I want to find, among 14 crystals that contain barium, one with a volume per atom of 13.8 Å³, within 0.5 Å³. I compute the candidates one after another with PET-MAD-S 1.6 in UPET 0.3.1. The mean atomic mass is already known for each candidate:

| candidate | structure | mean atomic mass (u) |
|---|---|---|
| Ba2TiSi2O8 | P4bm | 39.0 |
| BaHgO2 | R-3m | 92.5 |
| Ba3Zr3In2N2 | P-4m2 | 94.3 |
| BaTiS3 | cubic perovskite | 56.3 |
| BaSrTiSnO6 | F-43m | 48.8 |
| Ba2ZnN2 | I4/mmm | 73.6 |
| BaSrNiAsO6 | F-43m | 45.5 |
| BaSrSi4 | C222_1 | 56.2 |
| Ba2ZrHfS6 | P-3m1 | 73.7 |
| BaZrTe3 | P6_3/mmc | 122.3 |
| BaMoO4 | I4_1/a | 49.5 |
| Ba2SiGeF12 | C2/m | 37.7 |
| BaPd2SbP | P4mm | 100.6 |
| BaSrTi2O6 | Pmm2 | 41.7 |

Earlier results for crystals that contain barium show that those with a higher mean atomic mass mostly have a larger volume per atom. I use this to guide the choice of the next candidate.

The first candidate is BaTiS3, which gives 22.5 Å³. Since the result exceeds the target, I choose Ba2SiGeF12, with a lower mean atomic mass of 37.7 u. It yields 13.5 Å³. This crystal is the one I was looking for, so the search ends here.